Among 10 point defects in crystals that contain oxygen, a crystal with a change in volume per atom of 0.4 %, within 0.1 %, is sought. Each candidate is calculated in turn with PBEsol+U using SIESTA.

The distance to the site's neighbours of each candidate is known from earlier calculations and is listed below.

```
candidate,crystal structure,defect,mean distance to neighbours (Å)
Li4H3BrO3,P2_1/m,12.5% Co,2.13
Mg2SnO4,spinel,"V-doped, cell of 28 atoms",1.84
RhAgO2,R-3m,14.3% Mn,1.99
ZnSnO3,R-3,"Ta-doped, cell of 40 atoms",2.01
InCuO2,P6_3/mmc,"Pb-doped, cell of 32 atoms",2.33
TiO2,I4_1/amd,"Al-doped, +2.4% biaxial strain in the (001) plane, cell of 24 atoms",1.77
CdTiO3,R-3,8.33% N,2.01
ZrHf2TiO8,Pmm2,12.5% N,2.10
LaCuO2,R-3m,"Zn-doped, cell of 32 atoms",1.87
CsCuO2,Cmcm,25% Zn,1.91
```

In earlier results for point defects in crystals that contain oxygen, the change in volume per atom is mostly larger when the distance to the site's neighbours is larger. This relation is used to select the next candidate.

The search starts with ZrHf2TiO8 with 12.5% N, which gives 1.0 %. The value lies above the target, so Ta-doped ZnSnO3, whose distance to the site's neighbours is smaller at 2.01 Å, is calculated next. It gives 0.4 %. The result agrees with the target of 0.4 % within the tolerance. The search ends with this crystal.